The question is which biaxial strain in the (0001) plane brings the Fermi velocity of CuAu2 (P-3m1) to 11.55 ×10⁵ m/s, with a tolerance of 0.01 ×10⁵ m/s. It is answered with AM05 calculations in VASP 6.6.1. The available settings are limited to -0.75, 0, +0.75 and +1.5 %.

The search begins at 0 %, which gives 11.43 ×10⁵ m/s. A second run at +0.75 % is needed to establish the direction, since the first value is too low. It gives 11.33 ×10⁵ m/s. Fitting a straight line to the last two results puts the target near −0.90 %. The run is made at −0.75 %, the nearest available setting, giving 11.55 ×10⁵ m/s. This run is within the tolerance. No further settings are tried.